Which crystal has a bulk modulus of 30 GPa, within 5 GPa? There are 8 crystals with the cubic perovskite structure to choose from. We calculate the bulk modulus for one at a time, with SevenNet-0 in SevenNet. Start with what is known. Earlier calculations give the following volumes per atom for the candidates.

```
candidate,volume per atom (Å³)
LaFeS3,18.42
YCuO3,10.83
CsCdCl3,30.48
SrPbO3,15.79
NaAgF3,16.41
KFeF3,14.56
KNiF3,13.51
TaCdO3,12.98
```

Earlier results for crystals with the cubic perovskite structure show that those with a larger volume per atom mostly have a lower bulk modulus. We use this to choose the next candidate.

First we calculate NaAgF3. This gives 54 GPa. The result lies above the target. So we turn to LaFeS3, which has a larger volume per atom of 18.42 Å³. Its value is 84 GPa. The value for LaFeS3 went away from the target. The volume per atom is clearly not the only factor. The search continues. We are too high. A crystal with a larger volume per atom should help. CsCdCl3 has 30.48 Å³ and gives 31 GPa. So this is the crystal we wanted. The search took three runs.